Which of 9 films with (11-20) faces that contain germanium has a work function of 4.36 eV, within 0.07 eV? We calculate the work function one candidate at a time with r2SCAN in the unnamed code.

Known values of the mean nearest-neighbour distance, taken from earlier calculations, are given for all candidates in the table.

| candidate | crystal structure | film | mean nearest-neighbour distance (Å) |
|---|---|---|---|
| CoNi2PtSi6Ge2(11-20) | – | 8 Å, Pt at the surface | 2.34 |
| LaCo2Ge(11-20) | R-3m | 6.1 Å | 2.39 |
| La3ScGe3(11-20) | P-6m2 | 4.7 Å | 2.83 |
| Si2GeC(11-20) | P3m1 | 5.1 Å | 1.98 |
| Si3Ge4C(11-20) | R3m | 5.6 Å | 2.21 |
| CoNi2IrSi6Ge2(11-20) | – | 8 Å, Ir at the surface | 2.34 |
| Sr5Al3Ga2Ge5(11-20) | – | 11 Å, Ga at the surface | 2.77 |
| NbGe2(11-20) | P6_222 | 3.3 Å | 2.49 |
| Ti2Pt2SiGe(11-20) | R3m | 6.2 Å | 2.48 |

Among films with (11-20) faces that contain germanium, a larger mean nearest-neighbour distance has mostly gone with a smaller work function in earlier results, and the search uses this as a guide.

We start with CoNi2IrSi6Ge2(11-20), which gives 5.03 eV. The value lies above the target. Next is NbGe2(11-20), whose mean nearest-neighbour distance of 2.49 Å is larger, and it gives 4.41 eV. With this result, the crystal that was looked for is found after two runs.